### Setting the density of GaSe (P6_3/mmc) by biaxial strain in the (0001) plane

For GaSe (P6_3/mmc), which biaxial strain in the (0001) plane gives a density of 5.115 g/cm³ within 0.010 g/cm³? Calculations with CHGNet 0.3.0+D3(BJ) in the chgnet package answer this. Results can be obtained only for -2.4, -1.2, 0, +1.2 and +2.4 %.

Start at 0 %. Result: 5.178 g/cm³.

Current result: too high. From physics, stretching a crystal usually lowers its density. So the search moves to +2.4 %. Result: 5.062 g/cm³.

A straight line through the last two runs reaches the target at about +1.3 %. The nearest available setting is +1.2 %. It gives 5.119 g/cm³.

This falls within the tolerance, and the search is done.